Screening films with (110) faces that contain arsenic for a given ionisation energy

Among 12 films with (110) faces that contain arsenic, one with an ionisation energy of 4.8 eV, within 0.1 eV, is sought. Calculations use PBE in the unnamed code, for one candidate at a time. The following table lists the band gap of the candidates. All values come from earlier calculations.

```
candidate       crystal structure                     film  band gap (eV)
Ga5Sb3As2(110)                  –  11 Å, As at the surface            0.4
InAs(110)             zinc blende                   17.5 Å            0.3
B7As2P5(110)                    –  11 Å, As at the surface            0.3
GaAs(110)             zinc blende                   16.3 Å            0.7
In3As2P(110)                    –   13 Å, P at the surface            0.5
Al2AsP(110)                     –   8 Å, As at the surface            1.2
AlAs(110)             zinc blende                   10.1 Å            0.8
In2AsP(110)                 I-42d                   17.2 Å            0.6
Mg2As2O7(110)                C2/m                   10.4 Å            3.3
In3SbAs2(110)                   –  13 Å, Sb at the surface            0.3
BAs(110)              zinc blende                   10.2 Å            0.4
Ga2SbAs(110)                    –   9 Å, As at the surface            0.6
```

Earlier results for films with (110) faces that contain arsenic show that those with a larger band gap mostly have a higher ionisation energy. This guides the choice of candidate.

We start with Ga2SbAs(110). The calculated ionisation energy is 4.5 eV. The value falls short of the target. A larger band gap is called for. AlAs(110) has 0.8 eV and gives 5.3 eV. A linear estimate from the last two results points to a band gap near 0.7 eV. The closest remaining candidate is GaAs(110) (0.7 eV). Its result is 4.9 eV. GaAs(110) gives 4.9 eV, which meets the target of 4.8 eV.